**Tuning the mean nearest-neighbour distance of Mg3Zn3Cd2O8 (Cm) by pressure**

The question addressed here is what pressure gives Mg3Zn3Cd2O8 (Cm) a mean nearest-neighbour distance of 1.9644 Å, allowing a deviation of 0.0020 Å. It is answered by calculations with r2SCAN in VASP. Results can be obtained at 0, 3, 6 and 12 GPa, but not at intermediate or further settings.

The search begins at 0 GPa, where the result is 1.9906 Å. So far the value is too high. It is known that pressure usually brings the atoms closer together. The search therefore continues with 6 GPa, and the result is 1.9649 Å. This result is close enough to the target, within the stated tolerance, and the search ends at this point.